### Searching among crystals that contain lanthanum for a given longitudinal speed of sound

In this exercise, the longitudinal speed of sound of 10 crystals that contain lanthanum is calculated candidate by candidate with PBE in VASP, until one is found at 4.7 km/s within 0.2 km/s. The mean nearest-neighbour distance of each candidate is known from earlier calculations and is listed in the following table.

| candidate | structure | mean nearest-neighbour distance (Å) |
|---|---|---|
| LaIn3 | Cu3Au type | 3.390 |
| LaSe | rock salt | 3.052 |
| NaLaTi2O6 | P4/mmm | 2.098 |
| Li3LaSbP | P3m1 | 2.718 |
| Cs2NaLaCl6 | Fm-3m | 3.011 |
| La3InC | Pm-3m | 2.839 |
| KLaTi2O6 | Fm-3m | 2.130 |
| LaSb2As3 | P-6m2 | 2.962 |
| LaYO3 | P3m1 | 2.333 |
| La4BiSb | I4mm | 3.347 |

Earlier results for crystals that contain lanthanum show that those with a larger mean nearest-neighbour distance mostly have a lower longitudinal speed of sound. This guides the choice of the next candidate.

For NaLaTi2O6, the first candidate, the longitudinal speed of sound is found to be 7.8 km/s. As the result is too high, we proceed to LaSb2As3, whose mean nearest-neighbour distance of 2.962 Å is larger. The calculation gives 4.0 km/s. A straight line through the last two results puts the target at a mean nearest-neighbour distance of about 2.803 Å. Of the remaining candidates, La3InC comes nearest (2.839 Å), and it gives 4.1 km/s. Joining the last two results by a straight line, we expect the target at a mean nearest-neighbour distance of roughly 2.101 Å. Among the candidates left, KLaTi2O6 (2.130 Å) is nearest, and its result is 7.9 km/s. Assuming a straight-line relation between the last two results, we arrive at a mean nearest-neighbour distance of about 2.727 Å. Taking Li3LaSbP, at 2.718 Å the nearest remaining, we find 4.7 km/s. This meets the requirement, and the search is complete after five runs.